### Which pressure gives PbSe (rock salt) the wanted band gap

The question was at which pressure the band gap of PbSe (rock salt) reached 0.248 eV, within 0.020 eV. We answered it with r2SCAN calculations in GPAW. The available settings were 0, 2, 4 and 6 GPa. No others could be used.

At 0 GPa, the first run gave 0.609 eV. The first run had used the setting at one end of the range. Its result was too high. Only settings on one side were left. The next was 2 GPa. It gave 0.484 eV. We drew a straight line through the last two results. It hit the target near 5.8 GPa. We ran the closest setting, 6 GPa, and got 0.252 eV. This lay within the tolerance of the target, so we stopped.